Task: find the pressure at which ZrTiNb4N6 (C2) has a lattice parameter a of 5.4740 Å, within 0.0030 Å. The runs use r2SCAN in VASP 6.6.1. The available settings are 0, 3, 6 and 9 GPa, and no others.

The first run is at 9 GPa. It gives 5.4388 Å. So far the value is too low. Since pressure usually shortens the lattice parameters, we move to 6 GPa. The result is 5.4553 Å.

A straight line through the last two runs reaches the target at about 2.6 GPa. The nearest available setting is 3 GPa. It gives 5.4725 Å. This is within the tolerance of the target value. We stop here after three runs.